# Band gap of GaIn3Se4 (P3m1) as a function of strain along [0001] under uniaxial stress

Target for GaIn3Se4 (P3m1): band gap of 0.80 eV, tolerance 0.01 eV. The setting varied is strain along [0001] under uniaxial stress. Calculations use r2SCAN+D3(BJ) in VASP. Before this step, each structure was relaxed with PBE+D3(BJ). The grid of settings is fixed at -1, -0.5, 0, +0.5 and +1 %, so every run has to use one of these.

Starting at -0.5 %: 0.70 eV. The value falls short of the target. A probe at -1 % returns 0.66 eV. The result moved away from the target, so +0.5 %, on the other side, is next: 0.77 eV. The last two runs put the target at about +0.91 % on a straight line. The closest setting, +1 %, gives 0.81 eV. The target is met within tolerance after four runs. No further runs.